### Search among crystals of space group R3m that contain nitrogen for a chosen density of states near the Fermi level

The aim is to find, among 10 crystals of space group R3m that contain nitrogen, a crystal whose density of states near the Fermi level is 0.267 states/eV per atom to within 0.009 states/eV per atom. The density of states near the Fermi level was computed with HSE06 in the unnamed code, one candidate at a time.

From earlier calculations, the volume per atom of each candidate is known. We list these values here.

| candidate | volume per atom (Å³) |
|---|---|
| Ga5As2PN2 | 17.5 |
| TaMoCN | 10.6 |
| HfTaCN | 11.4 |
| HfTiCN | 10.9 |
| AlGa4As4N | 20.3 |
| TiTaCN | 10.3 |
| AlGa4Sb4N | 25.1 |
| ZrNbCN | 11.5 |
| TiVCN | 9.1 |
| In5As2PN2 | 22.3 |

In earlier results for crystals of space group R3m that contain nitrogen, the volume per atom and the density of states near the Fermi level mostly move in opposite directions, so that a larger volume per atom goes with a lower density of states near the Fermi level. We use this to pick candidates.

A first calculation for HfTiCN gives 0.231 states/eV per atom. Since the result is too low, we moved to a smaller volume per atom and calculated TiTaCN (10.3 Å³), obtaining 0.277 states/eV per atom. This is too high, so the next candidate should have a larger volume per atom. We chose TaMoCN, with a volume per atom of 10.6 Å³, which gives 0.264 states/eV per atom. This crystal is the one we were looking for, and the search ends here.